Target for MgZnO2 (P-4m2): a strain normal to the plane of -1.777 %, within 0.200 %. I vary the biaxial strain in the (001) plane and calculate each setting with optB88-vdW in SIESTA. My calculations are restricted to -1.5, -0.75, +0.75 and +1.5 %, so the answer has to come from those runs.

Run 1, at +0.75 %, gives -1.158 %.

The value so far is too high. Since a crystal that is stretched in a plane usually gets thinner across it, I moved to +1.5 %, which gives -2.319 %.

I end the search without a match. -1.777 % lies between the results for +0.75 % and +1.5 %, which are neighbours, yet both miss by more than the tolerance. +1.5 % comes nearest with -2.319 %. Interpolating linearly between them, I would expect -1.777 % at about +1.15 %.